Finding the biaxial strain in the (001) plane at which TaNbAsP (Imm2) reaches a target volume per atom

At which biaxial strain in the (001) plane the volume per atom of TaNbAsP (Imm2) comes to 17.10 Å³, within 0.02 Å³, is settled here by calculations with PBE in VASP. Only the settings 0, +0.8, +1.6 and +2.4 % were available for the runs.

First, 0 % is tried, giving 16.81 Å³. It is known that stretching a crystal usually gives it more volume. With the present value too low, the next run therefore uses +0.8 %, which yields 16.95 Å³. Drawing a straight line through the last two results puts the target at about +1.66 %, so the next run is at +1.6 %, the nearest setting available. It gives 17.10 Å³. This is within the tolerance, so the search ends here.